**Strain along [010] under uniaxial stress required for a target volume per atom in AlIn5As6 (Cm)**

A target volume per atom of 26.887 Å³, with a tolerance of 0.020 Å³, is set for AlIn5As6 (Cm). The required strain along [010] under uniaxial stress is located by calculations with PBEsol in GPAW. Runs are restricted to -3, -2, -1 and 0 %.

The first run, at 0 %, gives 27.123 Å³.

Because stretching a crystal usually gives it more volume, and the value so far is too high, the search was moved to −2 %. A value of 26.893 Å³ was found.

The result is close enough to 26.887 Å³, so the search is ended. In total, two runs were made.